This search targets a density of 9.08 g/cm³ (within 0.40 g/cm³) among 12 crystals that contain tantalum. I calculate candidates one by one with PBE in VASP.

Each candidate's mean atomic mass is known in advance, as listed in the following table.

| candidate | structure | mean atomic mass (u) |
|---|---|---|
| Zr2TaNbN4 | P-6m2 | 64 |
| TaW | P4/nmm | 182 |
| Y3TaO7 | Cmmm | 51 |
| TaWCN | Pmm2 | 98 |
| TaPtRu2 | Heusler | 145 |
| ScTaO4 | I4_1/a | 48 |
| TiTaW2 | P4mm | 149 |
| TaW5 | Cmmm | 183 |
| TaMo5N6 | P-6m2 | 62 |
| Ta3Co2NiSi3 | P3m1 | 89 |
| TaMn | Cmmm | 118 |
| TiTaNb2Co8 | P3m1 | 74 |

Among crystals that contain tantalum, a higher mean atomic mass has mostly gone with a higher density in earlier results, and I rely on this to choose among the candidates.

For the first candidate, TiTaNb2Co8, the calculation gives 9.76 g/cm³. With the result above the target, I move to Zr2TaNbN4, whose mean atomic mass of 64 u is lower. The calculation gives 9.36 g/cm³. The calculation for Zr2TaNbN4 gives 9.36 g/cm³ and thus meets the target. In total, I needed two runs.